The task is to find which of 11 crystals that contain tin has a minimum direct gap of 1.972 eV, to within 0.070 eV. Calculations with PBEsol in PySCF give the minimum direct gap of one candidate at a time. We take the geometries from an earlier relaxation with r2SCAN.

Each candidate's mean atomic mass is known in advance, as the following table shows.

```
candidate           mean atomic mass (u)
SrSnO3 (Imma)                      50.87
Cs2SnBr6 (Fm-3m)                   95.99
Si2SnPbO8 (Cmmm)                   42.51
BaTi2SnO6 (Amm2)                   44.78
CsSnI3 (P4/mbm)                   126.46
Ge3SnTe4 (C2/m)                   105.88
SnPb5TeSe5 (P3m1)                 139.76
K2SnPbCl6 (P4/mmm)                 61.68
SrSnO3 (I4/mcm)                    50.87
Si2SnC3 (P6_3mc)                   35.15
SnTe (P6_3/mmc)                   123.16
```

Earlier results indicate that, within crystals that contain tin, the minimum direct gap is mostly smaller where the mean atomic mass is higher. This trend guides the selection. First in line is Ge3SnTe4, with a calculated minimum direct gap of 0.261 eV. To raise the result, the next candidate is Si2SnC3, whose mean atomic mass of 35.15 u is lower. It gives 2.505 eV. To bring the result down, the next candidate is K2SnPbCl6, whose mean atomic mass of 61.68 u is higher. It gives 1.091 eV. From the last two results, a linear estimate places the target at a mean atomic mass of about 45.15 u. We choose BaTi2SnO6, whose mean atomic mass of 44.78 u is nearest, and obtain 1.970 eV. With this result, the search has found the crystal it looks for.